The task is to find which of 17 crystals of the CsCl type has a degree of spin polarisation near the Fermi level of 18 %, within 3 %. The degree of spin polarisation near the Fermi level is calculated for one candidate at a time with r2SCAN in GPAW 26.7.0. Earlier calculations give the following values of volume per atom for the candidates.

| candidate | volume per atom (Å³) |
|---|---|
| MnCo | 11.53 |
| TiAg | 17.41 |
| TiAu | 17.35 |
| NiO | 8.69 |
| AuIr | 16.11 |
| ZrCo | 16.53 |
| FePt | 14.30 |
| ZnCo | 11.74 |
| AlCo | 11.32 |
| GaFe | 12.85 |
| FeRh | 13.55 |
| FeAg | 15.25 |
| VCo | 12.18 |
| GaCo | 11.60 |
| MnRu | 13.53 |
| CoMo | 13.50 |
| CoPd | 13.76 |

Earlier results for crystals of the CsCl type show that those with a larger volume per atom mostly have a lower degree of spin polarisation near the Fermi level. This guides the choice of candidates.

For the first candidate, CoPd, the degree of spin polarisation near the Fermi level comes out as 76 %. As the result lies above the target, TiAg is chosen next for its larger volume per atom of 17.41 Å³. It yields 5 %. From the last two results, a linear estimate locates the target at a volume per atom of about 16.74 Å³. ZrCo, at 16.53 Å³, is the closest candidate left and gives 57 %. A linear estimate from the last two results puts the target near a volume per atom of 17.19 Å³. The nearest remaining candidate is TiAu (17.35 Å³), which yields 18 %. The value is within the tolerance of the target, so this is the crystal that was looked for, and four runs were needed.